Finding the strain along [010] under uniaxial stress at which ZrHfTi2Si4Ge4 (C222) reaches a target transverse strain

Calculations with CHGNet 0.3.0 in the chgnet package are used to find the strain along [010] under uniaxial stress at which the transverse strain of ZrHfTi2Si4Ge4 (C222) equals 0.645 % to within 0.060 %. Only the settings -1.5, -0.75, +0.75 and +1.5 % were available for the runs.

At -0.75 %, the first run yields 0.346 %.

It is known that a crystal that is stretched in one direction usually shrinks across it. With the present value too low, the next run therefore uses -1.5 %, which yields 0.657 %. The tolerance is satisfied at this point, which concludes the search.